For LaLuAl2O6 (I-42m), the volume per atom depends on the biaxial strain in the (001) plane. The aim is a volume per atom of 10.68 Å³, within 0.02 Å³. We calculate it with PBE in VASP. The choice of setting is limited. A run can be made at -1.5, -0.75, 0, +0.75 and +1.5 % only.

The search starts at 0 %, which gives 10.59 Å³. The current value is too low. We recall that stretching a crystal usually gives it more volume. This points to +1.5 % as the next setting, and the calculation gives 10.80 Å³. A straight line through the last two runs reaches the target at about +0.64 %. The nearest available setting is +0.75 %. It gives 10.69 Å³. This is within the tolerance. No further run is needed.